Question: which of the 13 crystals that contain lithium reaches an elastic constant C12 of 23 GPa, within 1 GPa? It is answered by calculating one candidate at a time with PET-OMat-S+D3(BJ) in UPET. Earlier calculations give the following values of formation energy for the candidates.

| candidate | structure | formation energy (eV/atom) |
|---|---|---|
| LiGaC | half-Heusler | 0.03 |
| LiYNCl | R3m | -1.79 |
| LiInS2 | I-42d | -1.05 |
| NaLi5Bi2 | P3m1 | -0.50 |
| LiBS2 | I-42d | -0.94 |
| LiInCl4 | R-3m | -1.41 |
| LiAlC | half-Heusler | -0.23 |
| LiAgCl2 | R3m | -1.30 |
| LiInTe2 | R3m | -0.54 |
| Li2HCl | R-3m | -1.20 |
| Li5PH2 | P4/mmm | -0.51 |
| SrLiTiH6 | F-43m | -0.24 |
| LiInC | half-Heusler | 0.35 |

For crystals that contain lithium, earlier results suggest that a higher formation energy mostly comes with a lower elastic constant C12. The candidates are picked with this in mind.

The search begins with Li5PH2, which gives 3 GPa.

To bring the value up, LiAgCl2 is taken next, since its formation energy is lower (-1.30 eV/atom). The result is 23 GPa.

This is the crystal that was looked for, so the search ends here.